This memo sets out a search among 15 crystals of space group Pmm2 that contain platinum for a maximum zone-centre phonon frequency without LO shift of 258.15 cm⁻¹ within 2.00 cm⁻¹, calculating one candidate at a time with EAM in LAMMPS 22 Jul 2025. The table below lists the volume per atom of every candidate, as obtained in earlier calculations.

```
candidate    volume per atom (Å³)
Fe2CoCu3Pt2                 12.02
Fe2Ni4PdPt                  11.90
NiCu2Pt                     11.77
Fe2Ni3PdPt2                 12.34
CoNi2Cu6Pt3                 11.71
Co2Ni3Pd2Pt                 12.42
CuPtMo2                     15.13
NiPd2Pt                     13.81
Fe2PdPt                     12.90
Fe3NiPdPt                   12.46
AlCoNiPt                    13.08
FeNi4Pd2Pt                  12.41
Co3Ni2Pt3                   12.23
Fe2Ni2AuPt3                 13.04
Fe3Co4Pd4Pt                 12.86
```

In crystals of space group Pmm2 that contain platinum, earlier calculations show the maximum zone-centre phonon frequency without LO shift tending to be lower when the volume per atom is larger. Candidates are chosen with this in mind.

First candidate: Fe3Co4Pd4Pt, giving a maximum zone-centre phonon frequency without LO shift of 260.69 cm⁻¹. Being too high, this points towards a larger volume per atom. The candidate Fe2PdPt, with a volume per atom of 12.90 Å³, gives 258.85 cm⁻¹. This crystal fits the target, and the search stops here.